**Matching a target density within crystals of space group R-3m that contain oxygen**

We search 10 crystals of space group R-3m that contain oxygen for a density of 4.999 g/cm³ within 0.100 g/cm³, computing one candidate at a time with PBE in SIESTA.

The table gives the mean atomic mass, already known, for every candidate.

| candidate | mean atomic mass (u) |
|---|---|
| Hf2CO | 96.25 |
| Ti2CO | 30.94 |
| ZnCoO2 | 39.08 |
| Zr2CO | 52.61 |
| HfTiO4 | 48.39 |
| Zn2Al3InO8 | 32.47 |
| Mg3ZnO4 | 25.29 |
| CuScO2 | 35.12 |
| Sr2SO | 55.82 |
| LiAlO2 | 16.48 |

The choice follows a trend from earlier results for crystals of space group R-3m that contain oxygen. Where the mean atomic mass is higher, the density is mostly higher as well.

For LiAlO2, the first candidate, you obtain 3.263 g/cm³. Too low, so you choose Ti2CO, whose mean atomic mass is higher at 30.94 u. The calculation gives 5.048 g/cm³. That matches the target of 4.999 g/cm³, and the search ends after two runs.